The goal is a volume per atom of 17.393 Å³ for ZnAl6Hg (P4/mmm), give or take 0.020 Å³. The question is what biaxial strain in the (110) plane gets there. We use PET-OMat-S calculations in UPET to find out. Runs were possible at a fixed set of settings only. These were -2.4, -1.2, 0, +1.2 and +2.4 %.

At 0 %, the calculation gives 17.494 Å³.

It is known that stretching a crystal usually gives it more volume. With the value too high, the search turns to -2.4 %. The result there is 17.316 Å³.

A linear estimate puts the target at roughly -1.4 %. We try -1.2 %, the nearest setting, and get 17.401 Å³.

The target is reached, and the search ends after three runs.